Finding the biaxial strain in the (001) plane that gives Mn3Si (Fm-3m) a chosen volume per atom

For Mn3Si (Fm-3m), the volume per atom is to reach 10.880 Å³, within 0.008 Å³. The biaxial strain in the (001) plane needed for this is found with MACE-MPA-0 calculations in MACE 0.3.16. The available runs are limited to -0.5, 0, +0.5 and +1 %.

Starting at +1 %, the value is 10.985 Å³. So far the value is too high. It is known that stretching a crystal usually gives it more volume. The search therefore moves to 0 %, which gives 10.881 Å³. This is within the tolerance. The search ends here.